**Tuning the electron affinity of SiC (wurtzite) by thickness of a hydrogen-capped film with (10-10) faces**

For SiC (wurtzite), the thickness of a hydrogen-capped film with (10-10) faces is adjusted until the electron affinity comes to 2.34 eV, within 0.04 eV. The electron affinity is calculated with LDA in CP2K. Runs are available only at 5.4, 8, 10.7 and 13.4 Å.

The search starts at 5.4 Å. The result is 1.61 eV. The starting setting was the most extreme one available. Its value fell short of the target. Settings on the far side do not exist, so the search moved the other way. With 8 Å, the value is 2.02 eV.

The direction was right, and the step was too small. At 13.4 Å, further on, the result is 2.36 eV. The target of 2.34 eV is reached within the tolerance. The search ends here after three runs.

Each run described above appears in the table below. The order is the order of computation.

| thickness (Å) | electron affinity (eV) |
|---|---|
| 5.4 | 1.61 |
| 8 | 2.02 |
| 13.4 | 2.36 |